The search covers 8 crystals that contain chlorine for a band gap of 2.44 eV ± 0.07 eV. Each candidate is calculated separately with RPBE in PySCF. Crystal structures were relaxed beforehand with PBEsol.

Each candidate's mean atomic mass is known in advance:

| candidate | structure | mean atomic mass (u) |
|---|---|---|
| LiAgCl2 | P4/mmm | 46.43 |
| K2TaCl6 | Fm-3m | 52.43 |
| TlCl | Cmcm | 119.91 |
| TlCl | CsCl type | 119.91 |
| LiBiCl6 | R-3 | 53.58 |
| CsPbCl3 | R3m | 89.29 |
| TlCl | rock salt | 119.91 |
| In2AuCl3 | P-3m1 | 88.83 |

For crystals that contain chlorine, earlier results link a higher mean atomic mass to a larger band gap in most cases. This trend guides which candidate comes next.

1. Starting with LiBiCl6, the calculated band gap is 0.73 eV.
2. To raise the value, TlCl (Cmcm) (mean atomic mass 119.91 u, so higher) is tried: 2.39 eV.

That meets the target within the tolerance. This crystal is the one sought, and the search ends here.